# The strain along [110] under uniaxial stress required for a prescribed uniaxial stress in WSi2 (I4/mmm)

The aim is to find the strain along [110] under uniaxial stress at which the uniaxial stress of WSi2 (I4/mmm) equals −11.33 GPa to within 1.00 GPa. I use PET-OMAD-S calculations carried out with UPET. Only the settings -2.4, -1.2, +1.2 and +2.4 % could be computed, so the answer has to be chosen from among them.

The initial run at +2.4 % gives a value of 9.32 GPa.

At this point my result was too high. It is known that more stretching needs more tensile stress, so the next setting I chose was −1.2 %, and it yielded −5.21 GPa.

From a linear estimate based on the last two runs, I expect the target near −2.7 %. I run the closest available setting, −2.4 %, and obtain −10.84 GPa.

This is close enough to −11.33 GPa to meet the tolerance, and I stopped there.